Using VASP with HSE06, we search for the biaxial strain in the (0001) plane that gives Sc2AlGaO6 (P-6m2) a band gap of 5.14 eV, accepting any result within 0.01 eV of this value. As a preliminary step, the crystal structures had been relaxed with PBEsol, and these structures were then used unchanged. Runs are available at -3.6, -2.4, -1.2 and 0 % and at no other setting.

At 0 %, the starting point of the search, the result is 5.01 eV. With the first run placed at the outermost setting and its result below the target, every remaining candidate lies on one side. The next step is -1.2 %, and it gives 5.07 eV. From a straight line through the last two points, the target should lie at about -2.6 %. The closest setting that can be used is -2.4 %, which yields 5.14 eV. The target of 5.14 eV is thus met within the tolerance, which concludes the search.